At which share of Te replaced by Se does the lattice parameter c of GaGe2SbTe5 (P3m1) reach 17.09 Å, within 0.05 Å? I answer this with rVV10 calculations in the unnamed plane-wave code. For this exercise, runs are possible at 0, 20, 60, 80 and 100 % only.

Starting at 100 %, I obtain 15.97 Å. My first run already used a setting at one end of the range, and its value came out too low. That leaves only settings on one side, so I try 80 % next. It gives 16.20 Å.

I fit a straight line to the last two runs and read off about 3 %. The run at 0 %, the nearest available setting, gives 17.07 Å. This is within the tolerance of the target, so I stop here after three runs.